Which of 11 arsenic-doped crystals has a maximum gap near the Fermi level of 0.6 eV, within 0.1 eV? Calculations with HSE06 in the unnamed code answer this, one candidate at a time. The table below gives the change in volume per atom of every candidate, taken from earlier calculations.

```
candidate   crystal structure                      defect  change in volume (%)
ZnAlNO                 Pca2_1  As-doped, cell of 32 atoms                   5.2
MgGeN2                 Pna2_1  As-doped, cell of 32 atoms                   5.1
AgInTe2                 I-42d  As-doped, cell of 32 atoms                  -1.6
Li2O                     Pnma  As-doped, cell of 48 atoms                   9.8
GaP               zinc blende  As-doped, cell of 32 atoms                   1.4
ZnAl2O4                spinel  As-doped, cell of 28 atoms                   3.4
SnO2                 P4_2/mnm  As-doped, cell of 24 atoms                   7.1
Ca2NiN2                I4/mmm  As-doped, cell of 30 atoms                   5.6
ZnGa2O4                spinel  As-doped, cell of 28 atoms                   2.4
AgBC4N4                 P-43m  As-doped, cell of 40 atoms                   3.1
Ga4SnSb2Te              I-42m  As-doped, cell of 32 atoms                  -1.9
```

Earlier results for arsenic-doped crystals show that those with a larger change in volume per atom mostly have a larger maximum gap near the Fermi level as well, and this guides the choice among the candidates.

The search starts with As-doped AgBC4N4, and the result is 4.9 eV.

To bring the result down, a crystal with a smaller change in volume per atom is chosen, namely As-doped Ga4SnSb2Te at -1.9 %, and it yields 0.6 eV.

That agrees with 0.6 eV within the tolerance, so this crystal is the one we were looking for.